Using GPAW 26.7.0 with PBEsol, candidates from 11 crystals of space group P6_3mc are calculated one by one until one has a minimum direct gap of 1.2 eV within 0.2 eV. Structures used here were relaxed beforehand with PBE. Already known for every candidate is its mean atomic mass, given here.

| candidate | mean atomic mass (u) |
|---|---|
| ZrSi2C3 | 31 |
| ZnPbTe2 | 132 |
| SrIn2SbP | 94 |
| MgZn2O3 | 34 |
| ZrSiO4 | 31 |
| MgHgSe2 | 96 |
| Ba3GaPO7 | 52 |
| TiSiO4 | 23 |
| HfSiO4 | 45 |
| SnSiO4 | 35 |
| CdZnS2 | 60 |

Among crystals of space group P6_3mc, earlier results show that a higher mean atomic mass mostly goes with a smaller minimum direct gap, and the choice follows this.

1. A first calculation, for Ba3GaPO7, returns 3.3 eV.
2. Since the result exceeds the target, SrIn2SbP follows, with a higher mean atomic mass of 94 u, and yields 0.4 eV.
3. Since the result falls short of the target, CdZnS2 follows, with a lower mean atomic mass of 60 u, and yields 1.1 eV.

With a result matching 1.2 eV, this crystal is the one looked for. It took three runs.